Goal: which of 9 crystals that contain palladium has a density of states near the Fermi level of 0.34 states/eV per atom, within 0.03 states/eV per atom? Density of states near the Fermi level calculated one candidate at a time, with WC+SOC in FLEUR. Structures were relaxed beforehand with a different method, PBEsol.

Mean atomic mass is already known for every candidate. Listed below.

| candidate | mean atomic mass (u) |
|---|---|
| SrPd5 (P6/mmm) | 103 |
| BaPd5 (P6/mmm) | 112 |
| PdSi (Pmmn) | 67 |
| Cu3Pd (Cu3Au type) | 74 |
| LiPd (WC type) | 57 |
| CoPdSi4 (P4/mmm) | 46 |
| CaPd5 (P6/mmm) | 95 |
| PdTe2 (CdI2 type) | 121 |
| NiPd2Si6 (Immm) | 49 |

Earlier results on crystals that contain palladium: mean atomic mass and density of states near the Fermi level mostly rise together. A higher mean atomic mass usually means a higher density of states near the Fermi level. This guides which candidate to try. Began with BaPd5, which gives 0.94 states/eV per atom. Too high. Next comes NiPd2Si6, whose mean atomic mass is lower at 49 u. Its result is 0.29 states/eV per atom. Linear estimate for mean atomic mass: 54 u. LiPd is closest among those left, with 57 u. Value 0.32 states/eV per atom. That matches the target of 0.34 states/eV per atom. This is the crystal we looked for.